# Setting the biaxial strain in its plane to match a wanted mean nearest-neighbour distance for C (single layer)

At what biaxial strain in its plane does C (single layer) reach a mean nearest-neighbour distance of 1.45 Å, to within 0.01 Å? To find out, we run PET-OMat-S calculations in UPET 0.3.1 at several settings. Calculations are possible at -3, -1.5, 0, +1.5 and +3 %, and at no other settings.

Running at 0 % first, we obtain 1.42 Å.

Running +1.5 % next gives 1.45 Å. This setting was chosen because the value was too low and stretching a crystal usually moves its atoms apart. This is within the tolerance of the target, so the search stops here.